For SiC (P6_3mc), the isotropic strain yielding a width of the top valence band of 2.45 eV to within 0.01 eV is sought. LDA calculations with the unnamed plane-wave code are used for this purpose. Runs could be performed at 0, +0.75, +1.5, +2.25 and +3 % only.

At 0 %, a value of 2.48 eV is obtained.

The value from the first run at an extreme setting was found to be too high, which left settings on one side only. +0.75 % was taken next and gave 2.45 eV. With this value, the target of 2.45 eV is reached within the tolerance after two runs, and the search was stopped.